The task is to find the strain along [1-100] under uniaxial stress at which the uniaxial stress of YSc4N5 (R-3m) reaches 6.8 GPa, within 0.7 GPa. PBEsol calculations in VASP provide the answer. We can run calculations only at -2, -1, +1 and +2 %.

A first calculation at −2 % returns −7.5 GPa.

The current result is too low, and more stretching needs more tensile stress. The search therefore tries −1 % next and obtains −3.7 GPa.

From the last two runs, a linear estimate gives about +1.8 %. The closest setting is +2 %, and it gives 7.0 GPa.

The result lies within the tolerance, which ends the search after three runs.

The following table collects all runs from this study in the order they were carried out.

| strain (%) | uniaxial stress (GPa) |
|---|---|
| −2 | −7.5 |
| −1 | −3.7 |
| 2 | 7.0 |